To determine at which biaxial strain in the (001) plane the strain normal to the plane of NbS3 (P-1) comes to -1.1 % (within 0.1 %), we performed a series of rev-vdW-DF2 calculations with VASP 6.6.1. Runs can be carried out only at -1.6, -0.8, +0.8 and +1.6 %, with no intermediate settings.

Starting at -1.6 %, we obtain 1.1 %.

With the current value too high, the choice of the next setting follows from the fact that a crystal that is stretched in a plane usually gets thinner across it. Accordingly, -0.8 % is calculated next and yields 0.5 %.

According to a linear estimate from the last two runs, the target is reached at about +1.33 %. At +1.6 %, the closest available setting, we find -1.1 %.

Since this is within the tolerance, the search is complete after three runs.